For Cu2HgSiS4 (I-42m), the share of S replaced by Se is varied until the formation energy equals -0.44 eV/atom within 0.01 eV/atom. Each run uses PBEsol in the unnamed code. Runs are possible only at the following settings: 0, 25, 50, 75 and 100 %.

The search starts at 75 %, which gives -0.32 eV/atom. The result exceeds the target, and one run gives no direction. The second run, at 100 %, yields -0.28 eV/atom. Since the result moved away from the target, the search turns to 50 %. It gives -0.36 eV/atom. Still short of the target, so the setting is pushed further to 25 %. Result: -0.40 eV/atom. Fitting a straight line to the last two results puts the target near 0 %. The run is made at 0 %, the nearest available setting, and gives -0.45 eV/atom. This is within the tolerance of the target, and the search stops after five runs.